### Pressure as a means to set the lattice parameter a of NbAlRu2 (Heusler)

PBEsol calculations with GPAW locate the pressure giving NbAlRu2 (Heusler) a lattice parameter a of 6.080 Å (tolerance 0.004 Å). Calculations are available only at 0, 3, 6, 9 and 12 GPa.

A first calculation at 9 GPa yields 6.057 Å.

The current value is too low, and pressure usually shortens the lattice parameters. The search therefore moves to 6 GPa, with 6.079 Å. The result lies within tolerance, so the search stops after two runs.